Finding a crystal with a set maximum zone-centre phonon frequency without LO shift among crystals that contain indium

The task is to find which of 10 crystals that contain indium has a maximum zone-centre phonon frequency without LO shift of 314 cm⁻¹, within 10 cm⁻¹. The maximum zone-centre phonon frequency without LO shift is calculated for one candidate at a time, with PW91 in GPAW 26.7.0.

The mean nearest-neighbour distance of each candidate is known from earlier calculations. The table lists these values.

| candidate | mean nearest-neighbour distance (Å) |
|---|---|
| Al2GaInP4 (P3m1) | 2.410 |
| InC (P6_3/mmc) | 2.231 |
| GaInAsP (P3m1) | 2.511 |
| GaInP2 (P-4m2) | 2.456 |
| GaInAsP (Pmm2) | 2.490 |
| InN (wurtzite) | 2.177 |
| GaInSb2 (P-4m2) | 2.744 |
| GaInSb2 (P3m1) | 2.735 |
| GaInAs2 (P-4m2) | 2.553 |
| InAlN2 (P4/mmm) | 2.222 |

For crystals that contain indium, earlier results link mean nearest-neighbour distance and maximum zone-centre phonon frequency without LO shift. A higher value of one mostly comes with a lower value of the other. The choice of candidates follows this. The first candidate is InN. Its maximum zone-centre phonon frequency without LO shift comes out as 541 cm⁻¹. This result is too high. A crystal with a larger mean nearest-neighbour distance is therefore next. This is GaInAsP (Pmm2), with a mean nearest-neighbour distance of 2.490 Å. It gives 312 cm⁻¹. The target of 314 cm⁻¹ is reached within the tolerance. This crystal is the answer, found after two runs.